Band gap across crystals of space group Pm: a screening study

Using r2SCAN+rVV10 in VASP 6.6.1, candidates from 13 crystals of space group Pm are calculated one after another to find a band gap of 1.51 eV, within 0.10 eV. Relaxation of the crystal structures had been done beforehand with PBEsol. Each candidate's mean atomic mass, known beforehand, appears in the table below.

| candidate | mean atomic mass (u) |
|---|---|
| SiGe3Sn2N8 | 42.5 |
| Li2TeH2O | 26.6 |
| NiIrSiGe | 87.9 |
| AlGaIn2N4 | 47.8 |
| Al8InBSb4As6 | 63.9 |
| Zn6Te3Se2S | 80.4 |
| LiScNbBiO6 | 45.0 |
| Co2Pd3Pt2Si | 106.9 |
| Co2Pt2SiSn3 | 111.5 |
| ScAlIn2N4 | 44.7 |
| PdPt3Si4 | 100.5 |
| Li6VPO8 | 15.7 |
| YAlIn2N4 | 50.2 |

In earlier results for crystals of space group Pm, the band gap is mostly smaller where the mean atomic mass is higher. This is used to choose the next candidate. A first calculation, for LiScNbBiO6, yields a band gap of 3.36 eV. Too high. Next comes Zn6Te3Se2S, whose mean atomic mass is higher, at 80.4 u, and its result is 1.46 eV. That value lies close enough to 1.51 eV, and this crystal ends the search after two runs.